# A search of crystals that contain hafnium for a given effective hole mass

The target is an effective hole mass of 1.261 mₑ, within 0.040 mₑ. The candidates are 8 crystals that contain hafnium. They are calculated one after the other with WC in Quantum ESPRESSO. The geometries used here were relaxed with PBE first.

The table lists the band gap of each candidate from earlier calculations.

\begin{tabular}{lrr}
\hline
candidate & structure & band gap (eV) \\
\hline
Ba2HfTiO6 & Amm2 & 2.82 \\
HfAl2PbO6 & Imm2 & 3.07 \\
HfSi2SnO8 & I-4m2 & 2.51 \\
Hf3TiS8 & P-4m2 & 0.33 \\
HfGePb2N4 & Cm & 1.77 \\
ZrHfS4 & P-4m2 & 0.71 \\
KHf2BiO6 & C2/m & 3.04 \\
ZrHfTiPb3O9 & Cm & 2.75 \\
\hline
\end{tabular}

Among crystals that contain hafnium, those with a larger band gap mostly have a larger effective hole mass. We use this trend to choose the next candidate.

The first candidate is KHf2BiO6. Its effective hole mass comes out at 0.703 mₑ.

This is too low. The next candidate should have a larger band gap. HfAl2PbO6, at 3.07 eV, gives 1.272 mₑ.

Its result meets the target of 1.261 mₑ. This crystal is the answer.